### Finding the biaxial strain in the (001) plane that gives HfTiCN (P4/mmm) its target volume per atom

The question for HfTiCN (P4/mmm) is at which biaxial strain in the (001) plane its volume per atom reaches 11.412 Å³, within 0.020 Å³. We answer it with PBE calculations in SIESTA. The settings available for runs are 0, +0.75, +1.5 and +2.25 %, and only those.

At 0 %, the first result is 11.132 Å³. So far the result is too low. We know that stretching a crystal usually gives it more volume, so that points to +1.5 % as the next setting. It gives 11.405 Å³. That is inside the tolerance, so the search stops here after two runs.